Using PBE in VASP, we search for the biaxial strain in the (001) plane at which In4As3P (Pmm2) has a volume per atom of 29.289 Å³, to within 0.060 Å³. Calculations are available only at 0, +1.2, +2.4 and +3.6 %.

Starting at 0 %, we obtain 28.825 Å³. The value so far is too low. Since stretching a crystal usually gives it more volume, the next run used +1.2 %, which gave 29.114 Å³. A straight line through the last two runs reaches the target at about +1.9 %. The nearest available setting, +2.4 %, gives 29.419 Å³. Although 29.289 Å³ falls between the results for the adjacent settings +1.2 % and +2.4 %, neither lies within the tolerance. The closest result is 29.419 Å³, from +2.4 %. A linear estimate between the two places the target at about +1.9 %.